Goal: among 8 crystals of four elements, a crystal with a shear modulus of 17.1 GPa (within 4.0 GPa). Each candidate was run singly with PET-OMat-S in UPET. For each candidate the formation energy had been calculated before. The table gives these values.

\begin{tabular}{lrr}
\hline
candidate & structure & formation energy (eV/atom) \\
\hline
Al2CuAsS2 & I-4m2 & -0.668 \\
CrFeNi2P2 & P-62m & -0.490 \\
HfTaCrN3 & P3m1 & -1.070 \\
In8CoCuPd2 & I4/mmm & -0.186 \\
Ta2NbCN2 & P3m1 & -0.920 \\
Y2Al3GaN6 & P1 & -1.320 \\
NaScBi2As2 & Pmm2 & -0.385 \\
Ti3Ga2Cu3B & Amm2 & -0.163 \\
\hline
\end{tabular}

Previous results for crystals of four elements had shown that the shear modulus was mostly lower where the formation energy was higher. This was used to pick candidates.

First candidate: HfTaCrN3. Its shear modulus came out as 120.5 GPa. Above target, so the search went to NaScBi2As2, whose formation energy of −0.385 eV/atom is higher. Result: 14.4 GPa. The value fell within the tolerance, so the search ended with this crystal.